**Locating the biaxial strain in the (001) plane at which SnO2 (Pbcn) reached the desired minimum direct gap**

Calculations with LDA in CP2K were made to find at which biaxial strain in the (001) plane the minimum direct gap of SnO2 (Pbcn) would come to 1.23 eV, with a tolerance of 0.02 eV. Calculations could be performed at 0, +0.8, +1.6 and +2.4 %, and at these settings alone.

The value obtained in the first run, at +0.8 %, was 1.34 eV. The value was too high. Since one run alone did not indicate the direction, a second one followed at 0 %, giving 1.44 eV. A straight line through the last two runs reached the target at about +1.68 %. The nearest available setting was +1.6 %, which gave 1.23 eV. This result met the target of 1.23 eV within the tolerance, which ended the search after three runs.